Which of 14 films with (11-20) faces has an ionisation energy of 5.5 eV, within 0.1 eV? The ionisation energy is determined for one candidate at a time with VASP 6.6.1 using PBEsol+D3(BJ). Before these calculations, all structures were relaxed using PBE. As a starting point, the band gap of every candidate is available from earlier calculations, and these values are given in the following table.

```
candidate         crystal structure   film  band gap (eV)
K2Ge2CS(11-20)                 P3m1  7.0 Å          0.330
AlInAs2(11-20)                  R3m  6.3 Å          0.453
Al2InP2N(11-20)                P3m1  7.5 Å          1.133
ZnCdO2(11-20)                  P3m1  3.4 Å          1.482
Ga2BiAs(11-20)                 P3m1  6.5 Å          0.252
Ca2TeSe(11-20)                 R-3m  8.7 Å          1.807
Al2CS(11-20)                    R3m  6.9 Å          1.071
Cd2SeS(11-20)                  P3m1  8.6 Å          1.641
CdZnS2(11-20)                   R3m  4.0 Å          2.360
Hg5Te3Se2(11-20)                R3m  9.2 Å          0.628
CdSnP2(11-20)                   R3m  4.2 Å          1.313
Ga5As2P3(11-20)                 R3m  7.9 Å          1.119
ZnCdTe2(11-20)                  R3m  4.5 Å          2.077
Al2InN3(11-20)                 P3m1  9.8 Å          1.109
```

Among films with (11-20) faces, earlier results indicate that a larger band gap mostly goes together with a higher ionisation energy, which served as a guide in selecting the next candidate. The first calculation, for Al2CS(11-20), returns 4.9 eV. Since the target is undershot, the next candidate is ZnCdO2(11-20), whose band gap is larger at 1.482 eV, and it returns 5.9 eV. A straight line through the last two results puts the target at a band gap of about 1.318 eV. Of the remaining candidates, CdSnP2(11-20) comes nearest with 1.313 eV, and it gives 5.6 eV. As this result meets the target within the tolerance, this crystal is the one being looked for, and the search was complete after three runs.